### Pressure required for a target change in volume per atom in Al2CoAg (Heusler)

A target change in volume per atom of −1.71 %, with a tolerance of 0.20 %, is set for Al2CoAg (Heusler). The required pressure is located by calculations with PBEsol in VASP. Runs are possible only at the following settings: 2.5, 5, 7.5 and 10 GPa.

A value of −3.09 % results from the initial run at 5 GPa.
A second run at 2.5 GPa is needed, because the first value is too low and one run gives no direction. It yields −1.61 %.
This is within the tolerance, and the search ends after two runs.
Interpolated between the calculated points, the setting for exactly −1.71 % is about 2.67 GPa.